## On the choice of strain along [001] under uniaxial stress for a given uniaxial stress of Be4CdTe5 (I-4m2)

This search seeks the strain along [001] under uniaxial stress for which Be4CdTe5 (I-4m2) has a uniaxial stress of 0.5 GPa, with a tolerance of 0.1 GPa. Each run is a PBEsol calculation performed in VASP. Calculations are available only at the following settings: -1.6, -0.8, +0.8 and +1.6 %.

The search begins at −1.6 %, where the result is −1.0 GPa.

The result up to this point is too low. Given that more stretching needs more tensile stress, the setting +0.8 % is examined next. It gives 0.5 GPa. The result lies within the tolerance, so the search is concluded.